# Which of the films with (001) faces that contain oxygen has the wanted ionisation energy

Target: an ionisation energy of 6.373 eV, within 0.200 eV. Candidates: 15 films with (001) faces that contain oxygen. Each is calculated in turn with r2SCAN in VASP. Each candidate's band gap is already known from earlier calculations, as listed below.

```
candidate,crystal structure,film,band gap (eV)
MgZnO2(001),I4_1/amd,6.4 Å,1.842
BiPO4(001),Cmcm,7.2 Å,4.585
CaTiO3(001),Pnma,8.0 Å,2.637
ScNbO4(001),P2/c,5.1 Å,3.248
BaCeO3(001),Pnma,6.2 Å,2.376
YAsO4(001),I4_1/a,5.6 Å,4.565
HfSnO4(001),P2_1/c,8.0 Å,2.971
Sr2PdO3(001),Immm,19.1 Å,0.548
CaSO4(001),Cmcm,7.0 Å,6.275
NaBrO3(001),P2_13,13.3 Å,4.985
ZrTiO4(001),P2_1,15.4 Å,3.011
Zn2CuAs2O8(001),P-1,18.8 Å,1.533
Na2Be2O3(001),P2_1/c,9.8 Å,3.703
BaCuO2(001),Cmcm,4.0 Å,0.622
MgSiO3(001),C2/c,9.8 Å,3.788
```

For films with (001) faces that contain oxygen, earlier results link a larger band gap to a higher ionisation energy in most cases, which helps pick the next candidate.

For Sr2PdO3(001), the first candidate, the ionisation energy comes out as 2.915 eV. Too low. Next comes MgSiO3(001), with a larger band gap of 3.788 eV. Result: 6.456 eV. A match. Search finished after two runs.